Using SevenNet with SevenNet-0, the mean nearest-neighbour distance is calculated for candidates from 13 crystals of space group P-6m2 that contain tellurium, one at a time, until one reaches 2.5009 Å within 0.0200 Å.

The table below lists the known mean atomic mass of each candidate.

| candidate | mean atomic mass (u) |
|---|---|
| BaSrZr2Te6 | 117.30 |
| Cd2TeSe | 107.85 |
| Ti4TeS3 | 51.91 |
| Ti4TeSe3 | 69.50 |
| NiCu2Te3 | 94.76 |
| Cu2TeSe | 83.42 |
| Fe2TeSe | 79.57 |
| Zn2TeSe | 84.33 |
| Ni2TeSe | 80.99 |
| Y2Te2O | 89.80 |
| Cr2SbTe | 88.34 |
| HgSbTe2 | 144.39 |
| Ti4TeO3 | 45.88 |

The choice is guided by earlier results for crystals of space group P-6m2 that contain tellurium, in which a higher mean atomic mass usually accompanies a larger mean nearest-neighbour distance.

1. The search starts with Y2Te2O, which gives 2.7398 Å.
2. The result lies above the target. The next choice, Ti4TeSe3, has a lower mean atomic mass of 69.50 u and gives 2.6222 Å.
3. Drawing a straight line through the two latest results gives a mean atomic mass of about 48.56 u. Ti4TeO3, with 45.88 u, is the nearest of those remaining and gives 2.2682 Å.
4. A straight line through the two most recent results gives an estimated mean atomic mass of 61.41 u for the target. Ti4TeS3, whose mean atomic mass of 51.91 u is the nearest available, gives 2.5095 Å.

This crystal is therefore the one being looked for.